Finding the strain along [11-20] under uniaxial stress that gives Li2ZrN2 (P-3m1) a chosen minimum direct gap

Goal: a minimum direct gap of 2.38 eV for Li2ZrN2 (P-3m1), within 0.01 eV, by choosing the strain along [11-20] under uniaxial stress. Method: LDA, run in Quantum ESPRESSO 7.5. The geometries come from an earlier relaxation with PBEsol. Only the settings -1.5, 0, +1.5 and +3 % are open to us.

We begin at 0 %. The result is 2.34 eV. We are below the target. To learn the direction, a second run is needed. At −1.5 % it gives 2.22 eV.

Wrong direction. The run at +1.5 %, on the opposite side, yields 2.36 eV. We moved in the right direction, but too little. The next setting, +3 %, goes further. The result is 2.38 eV. This meets the target within the tolerance. The search took four runs.